The aim is to find, among 9 point defects in crystals that contain gallium, one whose defect formation energy comes to 1.638 eV, within 0.200 eV. I ran SevenNet-0 in SevenNet for one candidate at a time. Each candidate's outward shift of the neighbours is known from earlier calculations and is given in the following table.

```
candidate   crystal structure                                                                                      defect  mean outward shift of neighbours (Å)
Al2GaInN4                  Cm                                                  Ga vacancy (site 1 of 2), cell of 31 atoms                                  0.15
HfTiGa4                 I-4m2                                                         Ga-on-Ti antisite, cell of 24 atoms                                  0.02
Ga4SbAs2P                  Pm  Sb-on-As antisite (site 1 of 2), −2.4% biaxial strain in the (001) plane, cell of 32 atoms                                  0.14
TiGa                   P4/mmm                                                         Ti-on-Ga antisite, cell of 32 atoms                                  0.00
Al3Ga2Sb5                Imm2                                                         Al-on-Ga antisite, cell of 30 atoms                                  0.00
Al2Ga3InN6               P3m1                                            In-on-N antisite (site 1 of 6), cell of 36 atoms                                  0.45
AlGaO3                     Cm                                                  Al vacancy (4-fold site), cell of 29 atoms                                  0.19
GaP                      R-3m                                                                 P vacancy, cell of 27 atoms                                 -0.25
GaB6As                     C2                                                 B vacancy (site 12 of 12), cell of 31 atoms                                 -0.08
```

I chose candidates using a trend from earlier results for point defects in crystals that contain gallium. Within this group, a larger outward shift of the neighbours is mostly accompanied by a higher defect formation energy. The first candidate was the Ga vacancy in Al2GaInN4. Its defect formation energy came out as 6.840 eV. That is too high, so I moved to a crystal with a smaller outward shift of the neighbours: the B vacancy in GaB6As, at -0.08 Å. It gave 2.144 eV. Since the result was too high, the next candidate needed a smaller outward shift of the neighbours. I chose the P vacancy in GaP, with -0.25 Å, and got 1.677 eV. Since this result is within the tolerance, I stopped here. This is the crystal the search was for.